**Finding the share of Si replaced by P that gives Si10GeSn (Cm) a chosen lattice parameter c**

For Si10GeSn (Cm), the question is which share of Si replaced by P brings the lattice parameter c to 9.2605 Å within 0.0080 Å. Calculations with r2SCAN in VASP were used to find out. The calculations were limited to the settings 0, 3.33, 5 and 10 %. Any answer therefore refers to one of these values rather than to a point in between.

At 0 %, the first calculation gives 9.3691 Å.
The first run used the setting at one end of the available range, and the value it gave was too high. This meant that only the settings on one side of it were left to try, so the next run used 3.33 %, which gave 9.3170 Å.
A straight line through the last two runs reaches the target at about 6.9 %. The nearest available setting is 5 %, which gives 9.2559 Å.
The result is within the tolerance of the target, so the search finished after three runs.